A crystal with the wanted band gap among crystals of space group P3m1 that contain fluorine

Here is how I searched 8 crystals of space group P3m1 that contain fluorine for a band gap of 7.089 eV, within 0.200 eV. The runs used PBE in Quantum ESPRESSO 7.5, one candidate at a time.

From earlier calculations, the candidates have the following volumes per atom.

```
candidate  volume per atom (Å³)
CsRbHfF6                  19.90
NaMn7O7F                  14.11
RbKGeF6                   16.39
LiAgF2                    13.50
RbAgGeF6                  17.16
RbNaGeF6                  17.11
Na4PNF2                   17.10
CsRbGeF6                  18.92
```

Earlier results help here. For crystals of space group P3m1 that contain fluorine, those with a larger volume per atom mostly show a larger band gap. So the volume per atom guides the search.

The first run was for RbAgGeF6. It gave a band gap of 2.985 eV. The result was below the target. So I went to a larger volume per atom and chose CsRbHfF6 (19.90 Å³). That gave 7.141 eV. This one fits, so I stopped here.